We search for the strain along [010] under uniaxial stress that brings the volume per atom of Ba2CuO3 (Immm) to 16.691 Å³ ± 0.020 Å³, using PET-OMAD-S in UPET. No settings other than -2.4, -1.2, 0, +1.2 and +2.4 % can be run.

A first calculation at +2.4 % returns 16.873 Å³. Because stretching a crystal usually gives it more volume, a value that is too high points to +1.2 % as the next setting. That run gives 16.778 Å³.

The last two runs, joined by a straight line, point to about +0.1 %. At 0 %, the nearest setting available, the result is 16.695 Å³. That matches the target of 16.691 Å³ within the tolerance, and the search stops here.